This section determines the share of O replaced by N that brings the lattice parameter c of SiO2 (C2) to 6.8318 Å within 0.0060 Å. The calculations use PBEsol in Quantum ESPRESSO 7.5. The calculations cover only the settings 0, 4.17, 6.25 and 12.5 %.

The first run, at 6.25 %, gives 6.8453 Å. The value exceeds the target, and one point alone gives no direction. We therefore run at 4.17 % and find 6.8138 Å. No available setting meets the target of 6.8318 Å. It lies between the results for the neighbouring settings 4.17 % and 6.25 %, but both miss the tolerance. The search reports 6.25 % as the closest, with 6.8453 Å, and a linear interpolation places the target at about 5.4 %.